Identifying a crystal with a given volume per atom among crystals of space group P1 that contain nitrogen

Sequential PBE calculations in VASP 6.6.1 are used to identify, among 16 crystals of space group P1 that contain nitrogen, a crystal with a volume per atom of 12.1 Å³ within 0.2 Å³.

The following table lists the known mean atomic mass of each candidate.

\begin{tabular}{lr}
\hline
candidate & mean atomic mass (u) \\
\hline
MgZnSiGeN4 & 30.8 \\
ZrSi4GeN8 & 27.7 \\
ZrHfSi2N4O2 & 41.4 \\
Mg4Si2GeSnN8 & 28.5 \\
MgSiGeSnN4 & 37.5 \\
Mg4SiGe3N8 & 28.5 \\
Al10GaBN12 & 21.6 \\
Al3GaIn2P2N4 & 41.5 \\
In4As2PN & 81.8 \\
Al2GaInN4 & 36.8 \\
MgZnGeSnN4 & 42.1 \\
Si3GeN4O2 & 24.5 \\
ZrZn4Si2GeN8 & 37.1 \\
Mg3ZnGe2Sn2N8 & 39.6 \\
Y2Al2GaInN6 & 41.7 \\
Mg4ZrSi2SnN8 & 29.7 \\
\hline
\end{tabular}

Previous results for crystals of space group P1 that contain nitrogen establish a tendency for the volume per atom to be larger where the mean atomic mass is higher. The search makes use of this. Initial candidate: In4As2PN, with 24.9 Å³. This is above the target, so the next candidate has a lower mean atomic mass: Mg4ZrSi2SnN8, with a mean atomic mass of 29.7 u. It gives 12.4 Å³. Since the result is too high, the next candidate has a lower mean atomic mass. Mg4Si2GeSnN8, with 28.5 u, gives 11.9 Å³. This is the crystal that was sought, and the search ends.